Target: a strain normal to the plane of −2.231 % ± 0.200 % for Cs2SnPbBr6 (P4/mmm). Setting varied: biaxial strain in the (110) plane. Method: PET-OMat-S in UPET 0.3.1. Runs are available only at -2.4, -1.2, +1.2 and +2.4 %.

The search starts at −1.2 %, where the value is 1.115 %.

Because a crystal that is stretched in a plane usually gets thinner across it, a value that is too high calls for a move toward +2.4 %. That run gives −2.233 %.

The search is complete after two runs, since this value is within the tolerance.